Here the minimum direct gap of Al6GaP7 (R3m) should come out at 1.845 eV, within 0.020 eV. The unknown is the strain along [1-100] under uniaxial stress. We search for it with PBEsol runs in Quantum ESPRESSO 7.5. Runs are only possible at 0, +1, +2 and +3 %.

A first calculation at 0 % gives 2.112 eV. Starting at an extreme setting gave a value that was too high. Only one direction is now open. The next run uses +2 % and returns 1.915 eV.

On a straight line through the last two results, the target lies at about +2.7 %. At +3 %, the nearest available setting, we get 1.806 eV. The target of 1.845 eV lies between the results for +2 % and +3 %. These are neighbouring settings. Neither result is within the tolerance. The closest is +3 %, at 1.806 eV. A straight line between the two reaches the target at about +2.6 %.